For LiGaTe2 (I-42d), the pressure is sought at which the volume per atom comes to 26.74 Å³ within 0.07 Å³. The runs use LDA in GPAW 26.7.0. Calculations are available only at the following settings: 0, 0.5, 1 and 2 GPa.

A first run is made at 0 GPa. It gives 28.19 Å³. It is known that pressure lowers the volume per atom. As the value is too high, the search moves to 0.5 GPa and obtains 27.78 Å³.

A straight line through the two latest runs gives about 1.77 GPa. Rounded to the nearest setting, 2 GPa, the run yields 26.72 Å³. With this value inside the tolerance, the search is complete after three runs.